### Screening films that contain chlorine for a target work function

There are 12 films that contain chlorine. We need one with a work function of 5.127 eV within 0.200 eV. Each candidate is run separately with PBEsol in GPAW 26.7.0.

The candidates and their mean nearest-neighbour distance, as found in earlier calculations, are as follows.

| candidate | crystal structure | film | mean nearest-neighbour distance (Å) |
|---|---|---|---|
| KFeCl3(001) | Pnma | 21.3 Å | 2.539 |
| Rb2WCl6(111) | Fm-3m | 17.0 Å | 2.600 |
| Ge3Sn3Cl2(10-10) | – | 11 Å, H-capped, Cl at the surface | 2.413 |
| Rb4PCl(100) | Pmn2_1 | 5.3 Å | 3.220 |
| Ni3Te4Cl2(10-10) | – | 10 Å, Cl at the surface | 2.452 |
| Cs2WCl4F2(110) | – | 7 Å, F at the surface | 2.420 |
| Ge2Sn2Cl(0001) | – | 14 Å, H-capped, Cl at the surface | 2.449 |
| Rb2AgCl3(001) | – | 8 Å, Rb at the surface | 2.782 |
| Cs2WCl6(110) | – | 7 Å, Cl at the surface | 2.608 |
| Cs2WBr2Cl4(110) | – | 7 Å, Br at the surface | 2.647 |
| Cu2AsCl(11-20) | P3m1 | 8.3 Å | 2.256 |
| Cs2WI2Cl4(110) | – | 7 Å, I at the surface | 2.692 |

In earlier results for films that contain chlorine, mean nearest-neighbour distance and work function mostly move in opposite directions. A larger mean nearest-neighbour distance points to a smaller work function. The next candidate is picked on that basis.

The first run is on Rb2AgCl3(001). It gives 1.508 eV. Too low. We choose Ge3Sn3Cl2(10-10), with a smaller mean nearest-neighbour distance of 2.413 Å. It gives 5.889 eV. A straight line through the last two results puts the target at a mean nearest-neighbour distance of about 2.477 Å. Of those left, Ni3Te4Cl2(10-10) comes nearest (2.452 Å). It gives 5.513 eV. Too high. Next is a crystal with a larger mean nearest-neighbour distance: KFeCl3(001), at 2.539 Å. It gives 4.055 eV. The search ends here without a match. The expected mean nearest-neighbour distance lies between 2.452 Å and 2.539 Å. This follows from the data collected and the rule used to pick candidates. The untried candidates all lie outside this range. Ni3Te4Cl2(10-10) came closest, with 5.513 eV.